The question is which biaxial strain in the (0001) plane gives MgZnO2 (R3m) a mean nearest-neighbour distance of 1.995 Å, within 0.001 Å. It is answered by calculations with PBE, carried out in VASP 6.6.1. Calculations are available only at the following settings: 0, +0.5, +1 and +1.5 %.

The first run, at 0 %, gives 1.991 Å.

It is known that stretching a crystal usually moves its atoms apart. With the current value too low, the next run therefore uses +1 % and returns 1.998 Å.

On a straight line through the two latest runs, the target falls at about +0.57 %. At +0.5 %, the nearest setting, the value is 1.995 Å.

That is close enough to 1.995 Å, and no further runs are made. In total three runs were needed.